### Target density of states near the Fermi level in crystals of space group R3m

The density of states near the Fermi level of 8 crystals of space group R3m is calculated one by one with PBE (CP2K) until one reaches 0.66 states/eV per atom within 0.02 states/eV per atom. Known values of volume per atom from previous calculations, per candidate:

```
candidate,volume per atom (Å³)
Ta2Nb2SiC3,12.8
GeSnPb2,36.9
TaVMoC2,11.6
HfGe2Sn,29.6
In2SbP,31.6
CdRuSbP,23.8
Li2CdSi2Sn,20.8
Al2In3Sb4P,32.1
```

Among crystals of space group R3m, those with a larger volume per atom have mostly had a lower density of states near the Fermi level in earlier results, so the search uses volume per atom as a guide.

Run 1, Al2In3Sb4P: density of states near the Fermi level 0.05 states/eV per atom.

Below target, so smaller volume per atom next: TaVMoC2, volume per atom 11.6 Å³, gives 0.66 states/eV per atom.

This crystal fits. No further candidates checked.